## The strain along [100] under uniaxial stress at which ZrTiCN (P4/mmm) reaches a target volume per atom

The aim is to find the strain along [100] under uniaxial stress that brings the volume per atom of ZrTiCN (P4/mmm) to 11.52 Å³ within 0.01 Å³. We calculate this with revTPSS in VASP 6.6.1. We compute this quantity only at -1.5, 0, +1.5 and +3 %.

At 0 %, the calculation yields 11.32 Å³.

So far the value is too low. The known trend that stretching a crystal usually gives it more volume points toward +1.5 %, and the run there produces 11.42 Å³.

From a linear estimate, the target lies at about +3.0 %. The nearest setting we can use is +3 %, and it yields 11.52 Å³.

With this value inside the tolerance around the target of 11.52 Å³, the search concludes.

The complete set of runs, in the order we ran them, is as follows.

```
strain (%)  volume per atom (Å³)
0                          11.32
1.5                        11.42
3                          11.52
```